**Searching tantalum-doped crystals for a wanted substitution energy**

The goal is a substitution energy of −1.426 eV, within 0.300 eV. The candidates are 13 tantalum-doped crystals. We compute them one by one using PBE in Quantum ESPRESSO. We start from what earlier calculations give us. That is the change in volume per atom of every candidate, listed below.

| candidate | crystal structure | defect | change in volume (%) |
|---|---|---|---|
| Al4W | I4/m | Ta-doped, cell of 25 atoms | 1.19 |
| Zr3HfO8 | Amm2 | Ta-doped, cell of 24 atoms | −0.67 |
| NbBiO4 | P2/c | Ta-doped, cell of 24 atoms | 0.37 |
| Hf2SiGeO8 | I-4 | Ta-doped, cell of 24 atoms | −0.82 |
| ZrHfTi2Si8 | Cm | Ta-doped, cell of 24 atoms | 0.49 |
| TiN | rock salt | Ta-doped, cell of 32 atoms | 0.93 |
| ScN | rock salt | Ta-doped, cell of 32 atoms | −0.98 |
| Ir3WO8 | Immm | Ta-doped, cell of 24 atoms | 1.33 |
| ScNi2 | cubic Laves | Ta-doped, cell of 24 atoms | −0.86 |
| Ba3SrNb2O9 | P-3m1 | Ta-doped, cell of 30 atoms | −0.18 |
| TiC | rock salt | Ta-doped, cell of 32 atoms | 0.72 |
| GeSn3O8 | Immm | Ta-doped, cell of 24 atoms | 1.06 |
| WN | WC type | Ta-doped, cell of 36 atoms | 0.30 |

Here is a rule of thumb for tantalum-doped crystals. When the change in volume per atom is larger, the substitution energy is mostly lower. Earlier results support this, and we use it to choose.

Take Ta-doped Ir3WO8 first. It gives −5.855 eV. Too low. We move to Ta-doped Ba3SrNb2O9, whose change in volume per atom is smaller at −0.18 %. That gives −0.607 eV. The last two results define a straight line. That line reaches the target near a change in volume per atom of 0.06 %. So we take Ta-doped WN, at 0.30 %, and get −2.164 eV. Start with the rule that guided the search. Combined with our results, it says the change in volume per atom should lie between −0.18 % and 0.30 %. Then compare that with the candidates still untried. There is no overlap. The nearest we came was −2.164 eV, for Ta-doped WN. So we stop here without finding the crystal we wanted.